We used GPAW with LDA to work out which biaxial strain in its plane gave SnSe2 (single layer) an ionisation energy of 6.233 eV, allowing 0.020 eV either way. Only the settings -1.2, 0, +1.2 and +2.4 % are admissible for the calculations.

We started at 0 % and got 6.114 eV.

The value so far was too low. One point could not tell us the direction, so a second run at -1.2 % was needed, and it gave 5.982 eV.

We drew a straight line through the last two points, which hit the target near +1.1 %. We ran at +1.2 %, the closest setting we had, and got 6.235 eV.

This was close enough to 6.233 eV, so no further runs were needed.